The goal is a crystal with a volume per atom of 22.59 Å³, within 0.60 Å³, from among 13 crystals of two elements. Each candidate is computed separately using r2SCAN+D3(BJ)-ATM in the unnamed plane-wave code.

Listed below is the mean atomic mass, already available, for each candidate.

| candidate | mean atomic mass (u) |
|---|---|
| ZnTe (zinc blende) | 96.5 |
| InAu (NiAs type) | 155.9 |
| CdS (wurtzite) | 72.2 |
| CeO2 (fluorite) | 57.4 |
| TiO2 (rutile) | 26.6 |
| BeTe (zinc blende) | 68.3 |
| TiS2 (I4_1/amd) | 37.3 |
| GeC (P6_3mc) | 42.3 |
| PdPt (R-3m) | 150.8 |
| SiO2 (P3_221) | 20.0 |
| AuPd (R-3m) | 151.7 |
| SiS2 (P3_221) | 30.7 |
| AlN (rock salt) | 20.5 |

Earlier results for crystals of two elements show that those with a higher mean atomic mass mostly have a larger volume per atom. This guides the choice.

Starting with CdS, the result is 25.10 Å³.

To bring the value down, a candidate with a lower mean atomic mass is taken: GeC, at 42.3 u. The result is 11.82 Å³.

The last two results, taken on a straight line, point to a mean atomic mass near 66.5 u. The next candidate is therefore BeTe, at 68.3 u, which gives 22.30 Å³.

This is the crystal sought. The search ends after three runs.